### Determination of the biaxial strain in the (0001) plane that gives ZnSnO3 (R3c) a specified mean nearest-neighbour distance

This memo describes a search for the biaxial strain in the (0001) plane at which ZnSnO3 (R3c) has a mean nearest-neighbour distance of 2.059 Å, with a tolerance of 0.002 Å. The calculations use PBE in the unnamed code. Calculations are available only at the following settings: 0, +1, +2 and +3 %.

The starting point is +1 %. The result there is 2.037 Å. With the result too low, the next setting is chosen on the side indicated by physics: stretching a crystal usually moves its atoms apart. The run at +2 % returns 2.047 Å. A linear estimate from the last two runs places the target near +3.2 %. The run is therefore made at +3 %, the closest available setting, and gives 2.058 Å. This is within the tolerance of the target, and the search ends.